Take LiInTeO (Pmm2). Which biaxial strain in the (001) plane gives it a mean nearest-neighbour distance of 2.251 Å, to within 0.001 Å? We'll find out by running LDA in VASP 6.6.1. Runs are possible at -1.6, -0.8, 0, +0.8 and +1.6 %. That's the full list.

Let's begin at 0 %. We get 2.253 Å. The last value was too high. We know stretching a crystal usually moves its atoms apart. That tells us the side to search. -1.6 % is next, and it gives 2.247 Å. A linear estimate from the last two runs says about -0.53 %. Closest available is -0.8 %. It gives 2.251 Å. That is inside the tolerance. We end the search after three runs.